Screening crystals of the Cu3Au type by Fermi velocity

To find which of 10 crystals of the Cu3Au type reaches a Fermi velocity of 2.6 ×10⁵ m/s within 0.2 ×10⁵ m/s, calculations with PW91 in FLEUR are made candidate by candidate. The structures used here had been relaxed beforehand with PBEsol. The table below lists the mean atomic mass, already known, for each candidate.

```
candidate	mean atomic mass (u)
GaFe3	59
Fe3Ni	57
Pt3Sn	176
FeNi3	58
CuAu3	164
IrRu3	124
Mn3Ge	59
AgMo3	99
NiCu3	62
TiCo3	56
```

Earlier results for crystals of the Cu3Au type show that those with a higher mean atomic mass mostly have a higher Fermi velocity, which guides the choice among these candidates.

1. To begin with, CuAu3 is calculated and yields 8.3 ×10⁵ m/s.
2. Next, because the value is too high, comes TiCo3, whose mean atomic mass of 56 u is lower. Its result is 2.3 ×10⁵ m/s.
3. On a straight line through the two latest results, the target lies near a mean atomic mass of 61 u. Among the remaining candidates, NiCu3 (62 u) is closest and yields 4.9 ×10⁵ m/s.
4. That is too high, so a crystal with a lower mean atomic mass comes next: Fe3Ni, whose mean atomic mass is 57 u. It gives 2.6 ×10⁵ m/s.

The crystal thus meets the target within the tolerance, and the search ended.